This section describes a search for the share of Ge replaced by Si that brings the volume per atom of Ge (diamond) to 21.192 Å³, with a tolerance of 0.100 Å³. All runs use PBEsol in the unnamed plane-wave code. No setting other than 0, 37.5, 62.5, 87.5 and 100 % can be used in a run.

The first run is made at 37.5 % and gives 21.630 Å³.

As the value exceeds the target and the direction of change is not yet known, a further run at 62.5 % is carried out. It yields 20.941 Å³. The search ends without a match. Between 37.5 % and 62.5 %, which are neighbours among the available settings, the target of 21.192 Å³ is crossed, yet both results fall outside the tolerance. 62.5 % comes closest, giving 20.941 Å³. Linear interpolation places the target at about 53 %.